**Bi2Te3 (R-3m): locating the biaxial strain in the (0001) plane that yields a chosen density**

For Bi2Te3 (R-3m), the biaxial strain in the (0001) plane is sought at which the density equals 7.563 g/cm³ to within 0.004 g/cm³. The density is calculated with PBE+D3 using CP2K 2026.2. Only the settings -0.5, 0, +0.5 and +1 % were available for the calculations.

Starting at 0 %, the calculation yielded 7.622 g/cm³. The present result is too high, and because stretching a crystal usually lowers its density, the appropriate side of the range is clear. The next run, at +0.5 %, returned 7.593 g/cm³. The last two results, joined by a straight line, indicate roughly +1.02 %. At +1 %, the closest setting, the result was 7.563 g/cm³. The result agrees with the target of 7.563 g/cm³ within the tolerance, so no further runs are needed. The search took three runs.